The question for KNa2Sb (Heusler) is this: at which biaxial strain in the (001) plane does its band gap come to 0.679 eV, within 0.008 eV? Calculations with LDA in Elk 10.4.9 will tell us. All crystal structures had first been relaxed with PBEsol, and the calculations were then carried out on those structures. The calculations, however, can be carried out only at -1.6, -0.8, 0, +0.8 and +1.6 %, so any answer has to come from among these settings.

The search opens with a run at +1.6 %, which gives 0.533 eV. A value that is too low at an end of the range tells us which way to go, since settings exist on one side only. The next step is 0 %, and this run gives 0.641 eV. A straight line through the last two runs reaches the target at about -0.56 %. The nearest available setting is -0.8 %, which gives 0.665 eV. By a linear estimate from the last two runs, the target should lie at about -1.27 %. The run at -1.6 %, the nearest setting available, gives 0.684 eV. Since this is within the tolerance of the target, the search ends at this point.